## Search for the biaxial strain in the (001) plane at which SnPbO2 (P4/nmm) reaches a given band gap

At which biaxial strain in the (001) plane does the band gap of SnPbO2 (P4/nmm) reach 0.702 eV, within 0.020 eV? Calculations with PBE+D3(BJ) in SIESTA 5.4.2 answer this. Calculations can be run at -1.6, -0.8, 0, +0.8 and +1.6 % and at no other settings.

Run 1 at 0 %: 0.760 eV. To find the direction from a result that is too high, a second run is made at +0.8 %, giving 0.825 eV. Drawing a straight line through the last two runs puts the target at about -0.71 %. The run at -0.8 %, nearest to it, gives 0.671 eV. Neither of the neighbouring settings -0.8 % and 0 % gives a result within the tolerance, although 0.702 eV lies between their results. The nearer result is that of -0.8 %, 0.671 eV. The target would be reached at about -0.52 % on a straight line between them.